**Setting the band gap of Al2Ga2InP5 (Imm2) through the biaxial strain in the (010) plane**

The band gap of Al2Ga2InP5 (Imm2) is to be brought to 1.31 eV, within 0.03 eV. The required biaxial strain in the (010) plane is found by runs with LDA, done in VASP. Available settings: -3.6, -2.4, -1.2 and 0 %. No other settings can be run.

At -3.6 %, a first value of 0.64 eV is obtained. Too low a value was returned by the first run. That run had been made at an extreme setting. For this reason the remaining candidates all lie on one side, and -2.4 % is taken next. The result is 0.94 eV. A straight line through the last two runs reaches the target at about -0.9 %. The nearest available setting is -1.2 %. It gives 1.19 eV. The last step went the right way, but not far enough. So 0 % is tried, further on. It gives 1.32 eV. The target of 1.31 eV is met at 0 %, with 1.32 eV. All together, four runs were needed. An interpolation between the runs places exactly 1.31 eV at about -0.09 %.